# Selecting one of the crystals of space group P1 by its band gap

Among 12 crystals of space group P1, we look for one with a band gap of 0.44 eV within 0.10 eV. The band gap is calculated for one candidate at a time with r2SCAN in VASP 6.6.1. The crystal structures had been relaxed beforehand with a different method, PBE.

The candidates and their known mean atomic masses are listed below.

| candidate | mean atomic mass (u) |
|---|---|
| V2WMoO8 | 42.47 |
| WO3 | 57.96 |
| ZnAl2P2I2 | 62.16 |
| LaYTa2O8 | 59.81 |
| YScSiGeO7 | 31.51 |
| Ga7Sb3As3P | 79.22 |
| BaSrLi2B6S12 | 31.29 |
| CdSiGeSnO7 | 40.35 |
| NaLiCuW2O8 | 45.32 |
| GeSnTeSe | 99.48 |
| Si2GeSnO8 | 31.29 |
| Mg4HfSi2SnN8 | 35.17 |

Earlier results are available for crystals of space group P1. They show that the band gap mostly falls as the mean atomic mass rises, so a higher mean atomic mass points to a smaller band gap. This guides the selection.

1. For GeSnTeSe, the first candidate, the band gap is 0.31 eV.
2. The result is below the target. A lower mean atomic mass is chosen next: Ga7Sb3As3P, with 79.22 u, which gives 0.46 eV.

The result agrees with the target of 0.44 eV within the tolerance. This crystal is the one looked for.